Runs with SevenNet-0 in SevenNet 0.13.0 determine at which strain along [110] under uniaxial stress the volume per atom of FeNi3 (Cu3Au type) equals 10.968 Å³, within 0.006 Å³. We can run calculations only at -3, -2, -1 and 0 %.

A first run at 0 % returns 11.040 Å³.

Because stretching a crystal usually gives it more volume, a result that is too high points to -2 % as the next setting. That run gives 10.967 Å³. That is within the tolerance, which ends the search after two runs.